Crystals that contain lithium screened for a target minimum direct gap

The aim is to identify, among 8 crystals that contain lithium, one whose minimum direct gap equals 0.735 eV within 0.090 eV. Each candidate is calculated separately in VASP using MS2. All structures used here were previously relaxed with PBEsol. For all candidates, the mean atomic mass is available in advance, as shown below.

| candidate | structure | mean atomic mass (u) |
|---|---|---|
| Li2NbVO6 | R3 | 25 |
| KLiZnS2 | I-4m2 | 35 |
| Li2SnPbTe4 | I-4 | 106 |
| LiCd5O3F5 | R3m | 51 |
| LiIn2CuSe4 | I-4 | 77 |
| Na3Li2F5 | R-3m | 18 |
| Li2NbBiO6 | R-3 | 41 |
| LiSbTe2 | R-3m | 96 |

The search is guided by earlier results for crystals that contain lithium: in these, a higher mean atomic mass is mostly accompanied by a smaller minimum direct gap.

For the first candidate, KLiZnS2, the calculation yields 3.115 eV. That is too high, so the next candidate has a higher mean atomic mass: LiCd5O3F5, at 51 u. It gives 0.976 eV. With the value too high, LiIn2CuSe4 is chosen next for its higher mean atomic mass of 77 u. The calculation returns 0.754 eV. At 0.754 eV, the result for LiIn2CuSe4 meets the target, and the search concludes after three runs.